## Setting the transverse strain of FeNi (C2/m) through the strain along [001] under uniaxial stress

This section finds the strain along [001] under uniaxial stress that gives FeNi (C2/m) a transverse strain of 0.249 %. The tolerance is 0.050 %. PET-OMat-S calculations in UPET 0.3.1 are used. The choice of setting is limited to -1.6, -0.8, +0.8 and +1.6 %.

At +0.8 %, the first run gives -0.227 %. The value so far is too low. Since a crystal that is stretched in one direction usually shrinks across it, the next setting is -1.6 %. It gives 0.516 %.

Drawing a straight line through the last two results gives about -0.74 %. At -0.8 %, the nearest setting, the result is 0.253 %. The target is met within the tolerance, and the search is complete.